We want the biaxial strain in the (001) plane at which the minimum direct gap of AlGa3O6 (Cm) reaches 2.940 eV, within 0.010 eV. TPSS calculations in VASP answer this. The geometries are those relaxed with PBEsol, not with the method used for the values. The runs exist for -0.75, 0, +0.75 and +1.5 %, and for no other settings.

Run one uses 0 % and yields 2.861 eV. This is below the target. We do not yet know the direction, so a second run at +0.75 % follows. It yields 2.767 eV.

The linear estimate from the last two runs is about −0.63 %. The nearest setting we can use is −0.75 %. The result is 2.943 eV. This meets the target of 2.940 eV. The search ends.